**Finding the biaxial strain in the (0001) plane that gives CdPbTe2 (R-3m) a chosen strain normal to the plane**

We want the strain normal to the plane of CdPbTe2 (R-3m) at −0.963 %, within 0.200 %. Calculations with PBEsol in VASP 6.6.1 tell us which biaxial strain in the (0001) plane achieves this. We treat the settings as a discrete list: -1.5, -0.75, +0.75 and +1.5 %. A run at any value outside this list is not possible.

A first calculation at −1.5 % gives 1.758 %.

The last value is too high, and a crystal that is stretched in a plane usually gets thinner across it. So we step to −0.75 %, where the calculation returns 0.898 %.

If we draw a straight line through the last two results, it hits the target near +0.87 %. At +0.75 %, the nearest setting, we obtain −0.833 %.

The result matches −0.963 % within the tolerance, which ends the search.

For reference, the table sets out all the runs so far, from first to last.

```
strain (%),normal strain (%)
-1.5,1.758
-0.75,0.898
0.75,-0.833
```